The 9 crystals of the WC type are searched for a maximum zone-centre phonon frequency without LO shift of 349 cm⁻¹, within 8 cm⁻¹, by calculating one candidate at a time with PET-OMat-S in UPET 0.3.1.

Each candidate's mean atomic mass is known beforehand and listed below.

```
candidate  mean atomic mass (u)
CoPt                     127.01
NbAl                      59.94
AlRh                      64.95
TaN                       97.48
CoCu                      61.24
YTe                      108.25
VAl                       38.96
NbCu                      78.23
TiC                       29.94
```

The choice is guided by earlier results for crystals of the WC type: where the mean atomic mass is higher, the maximum zone-centre phonon frequency without LO shift is mostly lower. Starting with NbCu gives 223 cm⁻¹. The result is too low, so VAl follows, with a lower mean atomic mass of 38.96 u. It yields 356 cm⁻¹. This crystal meets the target 349 cm⁻¹ within the tolerance and ends the search after two runs.